This section asks one question. What share of Ga replaced by Al gives Ga2TeS2 (I4_1md) a volume per atom of 24.97 Å³, within 0.01 Å³? Runs with PET-OMAD-S in UPET settle it. The calculations can be done at 0, 25, 50, 75 and 100 % only.

First, a run at 100 %. It gives 24.92 Å³.

The search started from an extreme setting. That run gave a value that was too low. All remaining settings therefore lie on one side. The next choice was 75 %, which gave 24.96 Å³. This is within the tolerance, and the search ends.